For V (bcc), the share of V replaced by Nb is varied until the lattice parameter a is 3.04 Å within 0.02 Å. Each run is a PBEsol calculation in Quantum ESPRESSO 7.5. We can run at 0, 25, 50, 75 and 100 %, nothing in between.

The first run, at 100 %, gives 3.27 Å. 75 % comes next, because the first run, made at an extreme setting, gave too high a value and left settings on one side only. Result: 3.20 Å.

By a straight line through the last two points, the target lies at about 18 %. The run at 25 %, the closest setting available, gives 3.04 Å. Target reached within the tolerance after three runs, so no further runs are needed.